### Finding the uniaxial strain along z that gives HfO2 (fluorite) a set shortest interatomic distance

Task: find the uniaxial strain along z at which the shortest interatomic distance of HfO2 (fluorite) reaches 2.206 Å within 0.002 Å, using PBE calculations in the unnamed code. The calculations can be run at -1.5, 0, +0.5, +1, +2, +2.5 and +3 % and at no other setting.

The first run, at +2 %, gives 2.222 Å.

Because stretching a crystal usually moves its atoms apart, a value that is too high calls for 0 %. Result: 2.207 Å. This matches 2.206 Å within the tolerance. The search ends after two runs.